### Locating a crystal with a set mean nearest-neighbour distance among crystals of space group Imm2 that contain ruthenium

Among 9 crystals of space group Imm2 that contain ruthenium, one with a mean nearest-neighbour distance of 2.59 Å (tolerance 0.01 Å) is sought. Candidates are calculated one by one using PET-OMat-S in UPET 0.3.1.

The table below gives the mean atomic mass of every candidate, known in advance.

| candidate | mean atomic mass (u) |
|---|---|
| CoNiRuGe6 | 72.7 |
| BaSrRu2O6 | 52.3 |
| ZrNb2Ru2N5 | 54.9 |
| NiIrRuSi6 | 57.8 |
| CoIrRuSi6 | 57.9 |
| V4Ru4N | 69.1 |
| CoPdRuSi6 | 48.3 |
| CoRu3 | 90.5 |
| MnCoRu2 | 79.0 |

In earlier results for crystals of space group Imm2 that contain ruthenium, mean atomic masses and mean nearest-neighbour distances mostly moved in the same direction: a higher mean atomic mass, a larger mean nearest-neighbour distance. This trend guides the selection here.

Run 1: CoNiRuGe6, 2.47 Å. Too low. Moving to a higher mean atomic mass, MnCoRu2 (79.0 u) is calculated and yields 2.48 Å. The value falls short of the target. Next is CoRu3, which has a higher mean atomic mass (90.5 u). Result: 2.59 Å. This crystal meets the target, and no further candidates need to be checked.